The question is at which strain along [1-100] under uniaxial stress the minimum direct gap of CaMg2Bi2 (P-3m1) reaches 0.579 eV, within 0.005 eV. Calculations with PBE in Quantum ESPRESSO 7.5 answer it. Structures were not relaxed in this step. They had been relaxed beforehand with PBEsol. The set of accessible settings is limited to -1, -0.5, 0, +0.5 and +1 %.

A first run at 0 % gives 0.538 eV.

This value is too low. One run does not show which way to go. A second run is therefore made at -1 %. It gives 0.579 eV.

This value is within the tolerance around the target of 0.579 eV. The search is complete after two runs.